# Finding the biaxial strain in the (001) plane that gives RhSb3 (Im-3) a chosen mean nearest-neighbour distance

We want to know at which biaxial strain in the (001) plane the mean nearest-neighbour distance of RhSb3 (Im-3) reaches 2.616 Å, within 0.002 Å. We answer this with revTPSS calculations in VASP 6.6.1. Runs are available at -2.4, -1.2, 0, +1.2 and +2.4 % and at no other settings.

The first run, at +2.4 %, gives 2.632 Å. The value obtained so far is too high. Since stretching a crystal usually moves its atoms apart, the next run uses +1.2 %, which gives 2.620 Å.

Since the last step helped but did not go far enough, we move on in the same direction to −1.2 %. The result is 2.593 Å. With the target between the values at −1.2 % and +1.2 %, the next setting is 0 %, inside that range, and it yields 2.609 Å. No setting reaches the target of 2.616 Å. It lies between the results for the neighbouring settings 0 % and +1.2 %, but neither is within the tolerance. The closest is +1.2 %, with 2.620 Å. A straight line between the two results would reach the target at about +0.8 %.